### Setting the biaxial strain in the (0001) plane so that ZrHfCN (P-6m2) has the required density

The density of ZrHfCN (P-6m2) is to be brought to 10.226 g/cm³, within 0.020 g/cm³, by choosing the biaxial strain in the (0001) plane. Each run is a PBE calculation in VASP 6.6.1. The available settings are -3, -2, -1 and 0 %. Runs cannot be performed anywhere else.

The first run, at 0 %, gives 9.903 g/cm³. At present the value is too low. It is known that stretching a crystal usually lowers its density, so the search moves to -2 %. This gives 10.230 g/cm³. This is within the tolerance of the target, so the search ends here. Exactly 10.226 g/cm³ corresponds, by interpolation, to about -1.98 %.